Let us ask at what share of Mg replaced by Be the lattice parameter a of MgGeP2 (I-42d) equals 8.1577 Å, allowing a tolerance of 0.0400 Å. The answer comes from calculations with MACE-MPA-0, made in MACE 0.3.16. Only a discrete set of settings can be examined here, namely 0, 25, 50, 75 and 100 %.

At 100 %, the starting point, the result is 7.3525 Å. Because the opening run used a setting at the end of the range and fell short, every remaining candidate lies on a single side of it. We take 50 % next and obtain 7.7241 Å. The direction was right but the distance too small. The next run, at 25 %, gives 7.9537 Å. By a linear estimate from the two latest runs the target lies at about 3 %, so the next run is made at 0 %, the nearest setting available. It gives 8.1826 Å. The result meets the target of 8.1577 Å within the tolerance, which ends the search after four runs.